PET-MAD-S 1.6 calculations in UPET are used to find the share of S replaced by Se at which ZnS (zinc blende) has a lattice parameter a of 5.527 Å, to within 0.010 Å. Runs are limited to 0, 25, 50 and 100 %.

At 0 % the calculation gives 5.390 Å.

The first run used a setting at one end of the available range, and its value came out too low. Only settings on one side remain, so the next run uses 25 %. It gives 5.460 Å.

On a straight line through the last two runs, the target falls at about 49 %. The run at 50 %, closest to that, gives 5.529 Å.

That is near enough to 5.527 Å, so the search ends after three runs.

The runs described so far, in the order they were made:

```
share replaced (%)  a (Å)
0                   5.390
25                  5.460
50                  5.529
```